Target: a net spin moment per atom of 2.02 μB within 0.06 μB, among 10 films that contain nickel. Each candidate was calculated individually with WC using SIESTA. The calculations used crystal structures that had been relaxed with PBEsol. The candidates and their densities of states near the Fermi level, as obtained in earlier calculations, are as follows.

```json
[
  {"candidate": "NiPt(110)", "crystal structure": "P4/mmm", "film": "9.5 Å", "DOS within 0.2 eV of the Fermi level (states/eV per atom)": 1.6},
  {"candidate": "CoNi2Cu(110)", "crystal structure": "Pmm2", "film": "8.0 Å", "DOS within 0.2 eV of the Fermi level (states/eV per atom)": 1.2},
  {"candidate": "FeCo2Ni(100)", "crystal structure": "I-4m2", "film": "5.2 Å", "DOS within 0.2 eV of the Fermi level (states/eV per atom)": 1.1},
  {"candidate": "Fe5CoNi4(110)", "crystal structure": "P2/m", "film": "8.5 Å", "DOS within 0.2 eV of the Fermi level (states/eV per atom)": 0.9},
  {"candidate": "Fe2Ni3Pt(110)", "crystal structure": "P4/mmm", "film": "3.6 Å", "DOS within 0.2 eV of the Fermi level (states/eV per atom)": 1.1},
  {"candidate": "Fe2CoNi(110)", "crystal structure": "P4/mmm", "film": "8.1 Å", "DOS within 0.2 eV of the Fermi level (states/eV per atom)": 0.8},
  {"candidate": "Ni3Pd(110)", "crystal structure": "Pmmm", "film": "8.3 Å", "DOS within 0.2 eV of the Fermi level (states/eV per atom)": 1.7},
  {"candidate": "Fe5Co4Ni(110)", "crystal structure": "P4/mmm", "film": "7.9 Å", "DOS within 0.2 eV of the Fermi level (states/eV per atom)": 0.7},
  {"candidate": "CoNi(110)", "crystal structure": "P4/mmm", "film": "6.9 Å", "DOS within 0.2 eV of the Fermi level (states/eV per atom)": 1.3},
  {"candidate": "FeCoNi(100)", "crystal structure": "I4mm", "film": "4.9 Å", "DOS within 0.2 eV of the Fermi level (states/eV per atom)": 1.2}
]
```

Earlier results for films that contain nickel show that those with a higher density of states near the Fermi level mostly have a smaller net spin moment per atom. This trend guided the choice of candidates.

Starting with Fe2Ni3Pt(110), the net spin moment per atom comes out as 1.42 μB.

This is below the target, so a crystal with a lower density of states near the Fermi level was chosen next: Fe2CoNi(110), whose density of states near the Fermi level is 0.8 states/eV per atom. It gives 1.99 μB.

With this result within the tolerance, the search is complete. It required two runs.